**Looking for a crystal with a chosen effective electron mass among crystals of space group Amm2 that contain oxygen**

Among 9 crystals of space group Amm2 that contain oxygen, I searched for the one whose effective electron mass is 1.8 mₑ, with a tolerance of 0.1 mₑ. I calculated the effective electron mass for each candidate in turn using PBEsol in GPAW 26.7.0. For each candidate, the band gap is known from earlier calculations, as shown in the following table.

```
candidate	band gap (eV)
KLaZr2O6	3.2
PbZrO3	2.6
KScHf2O6	3.5
BaSrO4	2.4
TaPb2PO6	0.5
Zr2HfTiPb4O12	2.2
NaTaO3	2.3
BaSi2PbO6	2.9
RbK2Ta3B2O12	2.7
```

Earlier results for crystals of space group Amm2 that contain oxygen show that those with a larger band gap mostly have a larger effective electron mass. I used this to guide my choice.

I started with TaPb2PO6, which gave 0.4 mₑ.

To bring the result up, I went to KLaZr2O6, which has a larger band gap (3.2 eV). Its result was 0.7 mₑ.

Since the result was below the target, I moved to a larger band gap and tried KScHf2O6 (3.5 eV), which gave 1.8 mₑ.

This crystal matches the target of 1.8 mₑ within the tolerance, which ended my search.